Which of the films that contain cadmium has the wanted surface energy

The aim is to find, among 9 films that contain cadmium, one with a surface energy of 0.462 J/m², within 0.006 J/m². Candidates are calculated one at a time with PBE+D3(BJ) in SIESTA 5.4.2. The table below lists the mean nearest-neighbour distance of each candidate, taken from earlier calculations.

```
candidate	crystal structure	film	mean nearest-neighbour distance (Å)
HgCdTe2(11-20)	R3m	9.2 Å	2.8001
ZnCdTe2(11-20)	R3m	6.8 Å	2.6909
CdHgS2(11-20)	P3m1	4.2 Å	2.4964
CdS(10-10)	wurtzite	7.2 Å	2.4904
CdZnS2(11-20)	R3m	4.0 Å	2.3466
ZnCdO2(11-20)	R3m	10.1 Å	2.0044
MgCdSeS(11-20)	P3m1	4.2 Å	2.4657
Cd2SeS(11-20)	P3m1	8.6 Å	2.5500
CdSe(11-20)	wurtzite	4.3 Å	2.6207
```

The choice is guided by earlier results for films that contain cadmium: those with a larger mean nearest-neighbour distance mostly have a lower surface energy.

First, CdZnS2(11-20) is calculated, giving 0.532 J/m².

MgCdSeS(11-20) follows, as its mean nearest-neighbour distance of 2.4657 Å is larger and the last result was too high. The result is 0.552 J/m².

MgCdSeS(11-20) moved the result away from the target. Mean nearest-neighbour distance is evidently not the only factor, and the search continues. Since the result is too high, Cd2SeS(11-20) is chosen for its larger mean nearest-neighbour distance (2.5500 Å). It gives 0.462 J/m².

That value lies within the tolerance, and the search among crystals ends here after three runs.